# Finding a crystal with a given band gap among crystals that contain cadmium

Using LDA in VASP, we look for a crystal with a band gap of 0.54 eV, within 0.08 eV, among 15 crystals that contain cadmium. The candidates are calculated one by one.

The table below lists the formation energy for each candidate, taken from earlier calculations.

```
candidate,structure,formation energy (eV/atom)
MgCd2Se3,Cc,-0.77
CdHgTeSe,Pmm2,-0.29
CdZnS2,P-4m2,-0.77
TaVCdO6,P-1,-2.58
CdI2,P6_3mc,-0.89
TaGaCd2Bi4,Pmm2,0.47
Zn4CdSnO6,R3,-1.55
Zn4CdGeO6,R3,-1.58
CdTe,wurtzite,-0.35
TaGaCd2P4,Pmm2,-0.06
Cd2SbBr,P3m1,-0.27
MnCdO2,P3m1,-1.18
LiCdN,half-Heusler,-0.17
Mg3Cd5Te6Se2,R3m,-0.59
Na2CdSe2O6,R-3m,-1.44
```

Earlier results for crystals that contain cadmium show that those with a higher formation energy mostly have a smaller band gap. We use this to guide the choice. First we calculate Cd2SbBr and obtain 0.00 eV. The value is too low, so we choose Mg3Cd5Te6Se2, which has a lower formation energy of -0.59 eV/atom. The calculation gives 0.54 eV. This lies within the tolerance of the target, so we have found our crystal.